### Finding the share of Si replaced by Sn that gives SiO2 (P6_3/mmc) the wanted mean nearest-neighbour distance

The aim is to find the share of Si replaced by Sn at which SiO2 (P6_3/mmc) reaches a mean nearest-neighbour distance of 1.6601 Å, to within 0.0100 Å. We use rigid-ion Morse calculations, run in LAMMPS 22 Jul 2025. Calculations are only available at the following settings: 0, 25, 50, 75 and 100 %.

To begin with, we calculate at 75 % and get 1.7849 Å. We are above the target but do not yet know which way to go, so we also run at 100 %. That gives 1.9182 Å. From a straight line through the two latest points, the target should lie near 52 %. At 50 %, the nearest available setting, we get 1.6619 Å. That falls within the tolerance, which finishes the search after three runs.